## The volume per atom of NiCO3 (R-3c) as a function of biaxial strain in the (0001) plane

The goal is a volume per atom of 9.298 Å³ for NiCO3 (R-3c), with a tolerance of 0.005 Å³. We vary the biaxial strain in the (0001) plane and calculate each case with SevenNet-0 in SevenNet. The available settings are limited to -0.5, 0, +0.5 and +1 %. Other settings cannot be computed.

At −0.5 %, the starting point, the value comes out as 9.235 Å³. Here the result is too low. Since stretching a crystal usually gives it more volume, we can tell where to look rather than guess. The next run uses +0.5 %, and it yields 9.301 Å³.

This is within the tolerance of the target, so the search ends after two runs. For exactly 9.298 Å³, interpolation between the runs suggests a setting of about +0.455 %.